## Target maximum zone-centre phonon frequency without LO shift of VNi2 (Immm): search over strain along [100] under uniaxial stress

Sought: the strain along [100] under uniaxial stress that gives VNi2 (Immm) a maximum zone-centre phonon frequency without LO shift of 283.64 cm⁻¹, within 0.40 cm⁻¹. All runs were made with PET-OMAD-S in UPET 0.3.1. No settings other than -2, -1, 0, +1 and +2 % were considered in the calculations.

First, a run at +1 % is performed, giving 276.78 cm⁻¹.

The result lies below the target. To find the direction, a second run is performed at -1 %, which yields 282.70 cm⁻¹.

The last step did not go far enough, although in the right direction. The next run is made at -2 %, yielding 284.92 cm⁻¹.

No setting met the tolerance. The target 283.64 cm⁻¹ lies between the results for the neighbouring settings -2 % and -1 %, but neither result falls within the tolerance. The closest result, 282.70 cm⁻¹, was obtained with -1 %. A linear interpolation between the two results reaches the target at about -1.4 %.